## Finding the biaxial strain in the (001) plane for a target density in SiC (zinc blende)

The question is at which biaxial strain in the (001) plane the density of SiC (zinc blende) reaches 3.20 g/cm³, within 0.01 g/cm³. Calculations with PW91 in GPAW answer it. The available settings are limited to -1, -0.5, 0, +0.5 and +1 %.

The search starts at 0 %. The result is 3.16 g/cm³. At this point the value is too low. The relevant fact is that stretching a crystal usually lowers its density. This points to -1 % as the next setting. The run gives 3.20 g/cm³. The result falls inside the tolerance. The search is complete.